## Setting the volume per atom of CsI (rock salt) by biaxial strain in the (001) plane

Target: a volume per atom of 55.53 Å³ for CsI (rock salt), tolerance 0.30 Å³. Variable: biaxial strain in the (001) plane. Calculations: MACE-MPA-0 in MACE. Runs are available only at the following settings: -3, -1.5, 0, +1.5 and +3 %.

The first run, at 0 %, gives 58.15 Å³. Stretching a crystal usually gives it more volume. With the value too high, this points to −3 % as the next setting. Result: 55.49 Å³. The target of 55.53 Å³ is met within tolerance, and the search stops here.